The search covers 9 crystals that contain platinum and looks for a longitudinal speed of sound of 3.85 km/s ± 0.05 km/s. Each candidate gets its own LDA calculation in VASP. Already known for each candidate is the mean atomic mass, listed here:

| candidate | structure | mean atomic mass (u) |
|---|---|---|
| InPt2As | Pmn2_1 | 145 |
| ZnPt3 | Cu3Au type | 163 |
| Ni2PdPtSi2 | P3m1 | 79 |
| PtSn2 | fluorite | 144 |
| Ti2NiPtGe2 | P-4m2 | 82 |
| ZrPtGe | half-Heusler | 120 |
| Pt3Pb | Cu3Au type | 198 |
| FeNiPt2 | P4/mmm | 126 |
| HfPtGe | half-Heusler | 149 |

Among crystals that contain platinum, earlier results show that a higher mean atomic mass mostly goes with a lower longitudinal speed of sound. This guides the choice.

For ZnPt3, the first candidate, the calculation gives 4.47 km/s.

The value is too high. Next comes Pt3Pb, with a higher mean atomic mass of 198 u, and it gives 3.85 km/s.

This is the crystal sought. The search takes two runs in all.